Effect of biaxial strain in the (100) plane on the volume per atom of TiCoNi2Ge4 (Pm)

The search determines the biaxial strain in the (100) plane at which the volume per atom of TiCoNi2Ge4 (Pm) reaches 14.01 Å³ to within 0.01 Å³, using PET-OMAD-S calculations in UPET 0.3.1. The computed data cover only the settings 0, +1, +2 and +3 %.

Run one, at 0 %, gives 13.92 Å³.
The result is too low, and because stretching a crystal usually gives it more volume, the correction points toward +1 %. The run there gives 14.01 Å³.
The target of 14.01 Å³ is thus met within the tolerance.